Calculations with PET-OMat-S, performed in UPET, are used to find the biaxial strain in the (0001) plane at which ZnCdTe2 (R3m) has a density of 5.744 g/cm³, allowing a deviation of 0.010 g/cm³. Calculations are available only at the settings -3.6, -2.4, -1.2 and 0 %.

The first run, at 0 %, gives 5.465 g/cm³. The value so far is too low. Since stretching a crystal usually lowers its density, the next run used −2.4 %, which gave 5.653 g/cm³.

A straight line through the last two runs reaches the target at about −3.6 %. The nearest available setting is −3.6 %, which gives 5.748 g/cm³. This meets the target of 5.744 g/cm³ within the tolerance, and the search concludes after three runs.